For Si5Ge (P3m1), the biaxial strain in the (0001) plane giving a density of 2.79 g/cm³ within 0.01 g/cm³ is searched for, using PET-OMat-S as implemented in UPET. The settings considered here are restricted to 0, +0.75, +1.5 and +2.25 %.

Starting at +1.5 %, the calculation gives 2.75 g/cm³. It is known that stretching a crystal usually lowers its density. With the current value too low, the calculation was therefore repeated at +0.75 %, which yielded 2.79 g/cm³. With this value, the target of 2.79 g/cm³ is met within the tolerance, so the search was ended after two runs.